Identifying a crystal with a specified formation energy among crystals that contain titanium

This section searches 9 crystals that contain titanium for a formation energy of -0.886 eV/atom, with a tolerance of 0.080 eV/atom. The formation energy of each candidate is computed in turn with SevenNet at the SevenNet-0 level. Values of the mean nearest-neighbour distance from earlier calculations are available for the candidates and are summarised below.

```
candidate,mean nearest-neighbour distance (Å)
ZrTiVN3 (I4mm),2.08
TiSiO4 (Pmn2_1),1.84
YTi2AuO6 (Pmn2_1),1.95
TiNi2Sb (P6_3/mmc),2.51
TiTaNbN3 (Amm2),2.21
Ba3Ti2SnO9 (Pmm2),2.13
Y2TiAlO6 (P4/mmm),2.03
TiNiSi (Pnma),2.40
Ca2TiPbO6 (P4/mmm),2.13
```

The choice was guided by earlier results for crystals that contain titanium, in which a larger mean nearest-neighbour distance mostly comes with a higher formation energy.

Ba3Ti2SnO9 is calculated first. Its formation energy is -2.835 eV/atom. The result is too low, so a crystal with a larger mean nearest-neighbour distance is chosen next: TiNi2Sb, with 2.51 Å. It gives -0.448 eV/atom. A straight line through the last two results puts the target at a mean nearest-neighbour distance of about 2.44 Å. Of the crystals left, TiNiSi comes nearest, at 2.40 Å, and gives -0.885 eV/atom. With this result the search is complete: this crystal is the one required.